### Finding the biaxial strain in the (100) plane at which Si3GeO8 (C2/m) has a given density

Find the biaxial strain in the (100) plane for which the density of Si3GeO8 (C2/m) equals 4.715 g/cm³, within 0.004 g/cm³. The calculations use CHGNet 0.3.0 and run in the chgnet package. The allowed settings are -1, -0.5, 0, +0.5 and +1 %. We cannot run a calculation at any other setting.

First, a run at 0 %. This gives 4.666 g/cm³. We have a value that is too low. It is known that stretching a crystal usually lowers its density. This points to -1 % as the next setting. That run gives 4.712 g/cm³. The target of 4.715 g/cm³ is reached within the tolerance. The search ends after two runs.